### Screening crystals with the fluorite structure for a target minimum optical phonon frequency

Which of 13 crystals with the fluorite structure has a minimum optical phonon frequency of 265.74 cm⁻¹, within 20.00 cm⁻¹? The minimum optical phonon frequency is calculated for one candidate at a time, with PET-OMAD-S in UPET 0.3.1.

Earlier calculations give the volume per atom of each candidate. The table lists these values.

| candidate | volume per atom (Å³) |
|---|---|
| CaH2 | 12.7 |
| BaH2 | 20.2 |
| SrCl2 | 27.5 |
| HgF2 | 14.1 |
| PtSn2 | 22.4 |
| SrI2 | 41.1 |
| SrBr2 | 32.5 |
| SrF2 | 15.9 |
| PdSn2 | 22.3 |
| BaCl2 | 31.7 |
| IrSn2 | 21.2 |
| PtGe2 | 18.0 |
| CdF2 | 13.1 |

For crystals with the fluorite structure, earlier results link the volume per atom and the minimum optical phonon frequency. A larger volume per atom mostly means a lower minimum optical phonon frequency. The choice of candidates follows this rule. HgF2 is the first candidate. It gives 181.57 cm⁻¹. This is too low, so the next candidate has a smaller volume per atom: CaH2, with 12.7 Å³. It gives 724.33 cm⁻¹. The result is above the target. The next choice is CdF2, with a larger volume per atom of 13.1 Å³. It gives 217.75 cm⁻¹. The search ends without a match. From the results so far and the search rule, the wanted crystal should have a volume per atom between 12.7 Å³ and 13.1 Å³. No untried candidate lies in that range. The closest result was that of CdF2, at 217.75 cm⁻¹.